The question here is at which biaxial strain in the (100) plane the volume per atom of Mg5Zn2O7 (C2/m) reaches 9.91 Å³, within 0.03 Å³. We answer it with MACE-MPA-0+D3(BJ) calculations in MACE. Only the settings -1.5, 0, +1.5 and +3 % were available for the runs.

We begin at 0 %, which yields 9.51 Å³. Because stretching a crystal usually gives it more volume, a result that is too low tells us which side of the range to try next. We therefore choose +1.5 % and obtain 9.71 Å³. From a straight line through the latest two values, the target falls at roughly +3.0 %. Running the nearest setting, +3 %, gives 9.92 Å³. The search is therefore complete after three runs.